Searching among crystals that contain germanium for a target minimum direct gap

Which of 10 crystals that contain germanium has a minimum direct gap of 0.414 eV, within 0.080 eV? To answer this, candidates are calculated one after another with revTPSS in VASP 6.6.1. The calculations used crystal structures that had been relaxed beforehand with rev-vdW-DF2. Each candidate's mean atomic mass is known in advance and is given in the following table.

| candidate | mean atomic mass (u) |
|---|---|
| Mg3GeO4 (Cm) | 26.19 |
| MgGeO2 (P4mm) | 32.23 |
| CaGeCl4 (P4/nmm) | 42.42 |
| GeSb2Se4 (R3m) | 90.29 |
| GeBiSbS4 (R3m) | 75.94 |
| Ge4SnTe4S (R3m) | 95.17 |
| GeBi2Te2Se2 (R3m) | 129.10 |
| Pt3GeO4 (Cm) | 90.23 |
| GeSe (Pnma) | 75.80 |
| GeSn3O4 (Cm) | 61.59 |

The next candidate was chosen using a trend from earlier results for crystals that contain germanium: a higher mean atomic mass mostly goes with a smaller minimum direct gap.

1. Mg3GeO4 is calculated first, with a result of 2.157 eV.
2. Too high, so a crystal with a higher mean atomic mass is tried: GeBiSbS4, at 75.94 u, which gives 0.236 eV.
3. The last two results give a linear estimate of about 71.33 u for the mean atomic mass. Among the candidates left, GeSe is closest with 75.80 u, and its result is 0.959 eV.

The target was 0.414 eV. Judging by the results and the guiding rule, this requires a mean atomic mass from 75.80 u to 75.94 u. No candidate left to try has a value in this window, so the search stops. The nearest value found was 0.236 eV, for GeBiSbS4.